Among 16 crystals that contain sulfur, we look for one with a degree of spin polarisation near the Fermi level of 65.57 %, within 3.00 %. The degree of spin polarisation near the Fermi level is calculated with PBEsol using GPAW, for one candidate after another. Each candidate's volume per atom has been calculated before, and the values are summarised below.

| candidate | volume per atom (Å³) |
|---|---|
| BaMoS3 (P6_3/mmc) | 21.97 |
| Fe4Te3S (Pmm2) | 20.07 |
| Co3Si2SeS (R3m) | 12.84 |
| ScFeS3 (cubic perovskite) | 17.31 |
| CsCoCuS2 (I-4m2) | 20.31 |
| BaFeTeS (Pmm2) | 25.83 |
| BaVSO2 (Pmm2) | 16.94 |
| VCrS4 (Cmmm) | 16.63 |
| VMnCS (P3m1) | 10.50 |
| InCo3BiS2 (R-3m) | 15.62 |
| BaCrTeS (Pmm2) | 27.78 |
| Co3GeSnS2 (R-3m) | 14.03 |
| NbV2MoS6 (R3) | 16.06 |
| CaMn2S3 (P-3m1) | 18.16 |
| MnHgSeS (P3m1) | 25.04 |
| Sr2VSnS6 (P-3m1) | 22.06 |

The choice is guided by earlier results for crystals that contain sulfur. In these, a larger volume per atom mostly comes with a higher degree of spin polarisation near the Fermi level. For the first candidate, NbV2MoS6, the degree of spin polarisation near the Fermi level is 17.17 %. As the value falls short of the target, a crystal with a larger volume per atom is chosen next. This is Sr2VSnS6, at 22.06 Å³, and the result is 94.06 %. A linear estimate from the two most recent results suggests a volume per atom of roughly 19.84 Å³. The closest candidate left is Fe4Te3S, at 20.07 Å³, which yields 17.16 %. A straight line through the last two results puts the target at a volume per atom of about 21.32 Å³. Of the remaining candidates, BaMoS3 comes nearest, with 21.97 Å³, and gives 66.39 %. This crystal therefore meets the target, and the search stops after four runs.